Which of 8 crystals that contain boron has a minimum direct gap of 5.2 eV, within 0.2 eV? The minimum direct gap is calculated with vdW-DF-cx in SIESTA, one candidate at a time. The structures used here are those obtained by relaxation with PBE.

Listed below is the mean atomic mass, already available, for each candidate.

```
candidate,structure,mean atomic mass (u)
Y2Al2BN5,R3m,31.3
GaIn2BN4,Pm,45.8
AlB5N6,P31m,13.8
ScBO3,R-3c,20.8
Sc2Al2BN5,R3m,22.5
GaIn2BP4,Pm,54.3
AlBN2,P3m1,16.5
Al2In2BN5,R3m,36.4
```

The choice is guided by earlier results for crystals that contain boron. In these, a higher mean atomic mass mostly accompanies a smaller minimum direct gap.

1. The calculation for Al2In2BN5, the first candidate, yields 0.5 eV.
2. To raise the value, a candidate with a lower mean atomic mass is taken: AlBN2, at 16.5 u. The result is 4.9 eV.
3. A straight line through the last two results puts the target at a mean atomic mass of about 15.1 u. Of the remaining candidates, AlB5N6 is nearest, with 13.8 u. It gives 5.2 eV.

The target was 5.2 eV. This crystal meets it within the tolerance, so the search stops here.